We ask at which pressure the density of Cu2O (Pn-3m) reaches 6.57 g/cm³, within 0.02 g/cm³, and answer with PBEsol calculations in Quantum ESPRESSO. Runs are available at 0, 3, 6 and 9 GPa and at no other setting.

The first run, at 9 GPa, gives 6.69 g/cm³. With the value too high, the study turns to the side that the physics favours, because pressure raises the density. It runs 3 GPa and obtains 6.44 g/cm³. A straight line through the two latest points meets the target near 6.1 GPa. At 6 GPa, the closest available setting, we obtain 6.56 g/cm³. This is within the tolerance, so the search ends.